### What strain along [111] under uniaxial stress gives Ni3Ge (Cu3Au type) the wanted mean nearest-neighbour distance

Target for Ni3Ge (Cu3Au type): a mean nearest-neighbour distance of 2.526 Å, within 0.001 Å. I vary the strain along [111] under uniaxial stress and calculate each setting with PBE in SIESTA. My calculations are restricted to 0, +0.8, +1.6 and +2.4 %, so the answer has to come from those runs.

The first setting I try is 0 %. Result: 2.539 Å. Result of the first run too high, and that run used the extreme setting at its end of the range. So I can only move one way. +0.8 % gives 2.534 Å. From a straight line through the last two runs the target should lie at about +2.08 %. At +2.4 %, the closest I can use, I get 2.526 Å. This is close enough to 2.526 Å, and the search ends.